### Adjusting the biaxial strain in the (001) plane to reach a wanted mean nearest-neighbour distance in Ga2O3 (C2/m)

The task is to find the biaxial strain in the (001) plane that brings the mean nearest-neighbour distance of Ga2O3 (C2/m) to 1.8660 Å, within 0.0008 Å. Each run is a calculation with GFN1-xTB in tblite. The calculations are limited to the settings -3, -2, -1 and 0 %.

Start with a run at -1 %. This gives 1.8763 Å. Physics helps here: stretching a crystal usually moves its atoms apart. The current value is too high. So we move to -3 %. Its result is 1.8660 Å. This lies within the tolerance, so we are done.